The task is to find, among 15 crystals that contain magnesium, a crystal with a mean nearest-neighbour distance of 2.76 Å, within 0.05 Å. Each candidate is calculated in turn with PET-MAD-S 1.6 in UPET.

The candidates and their mean atomic mass, which is known in advance, are as follows.

| candidate | mean atomic mass (u) |
|---|---|
| MgV2O6 (C2/m) | 25 |
| Mg6Se5S (Cm) | 48 |
| Mg3HgTe3S (P3m1) | 86 |
| MgMoO4 (I4_1/a) | 31 |
| Mg5ZnO6 (C2/m) | 24 |
| LiMg7 (Im-3m) | 22 |
| Rb2Mg2BiSb (P4mm) | 92 |
| Mg2AuN (R3m) | 65 |
| Mg5ZnO6 (P31m) | 24 |
| MgCdS2 (Cm) | 50 |
| Na2MgZnAs2 (P-4m2) | 48 |
| MgSnTeSe (P3m1) | 87 |
| Mg5TeS4 (R-3m) | 38 |
| Mg2SeS (Pmmn) | 40 |
| LiMgC12 (P6/mmm) | 13 |

We let earlier results for crystals that contain magnesium guide the choice. In those, the ones with a higher mean atomic mass mostly have a larger mean nearest-neighbour distance.

1. For Rb2Mg2BiSb, the first candidate, we obtain 3.22 Å.
2. With the result above the target, the next choice is MgCdS2, which has a lower mean atomic mass of 50 u. Its result is 2.47 Å.
3. A linear estimate from the last two results points to a mean atomic mass near 66 u. Among those left, Mg2AuN is closest with 65 u, and its result is 2.30 Å.
4. With Mg2AuN, the result went the wrong way, so the mean atomic mass clearly is not the whole story. We keep searching. With the result below the target, the next choice is MgSnTeSe, which has a higher mean atomic mass of 87 u. Its result is 2.73 Å.

This is close enough, so the search ends with this crystal after four runs.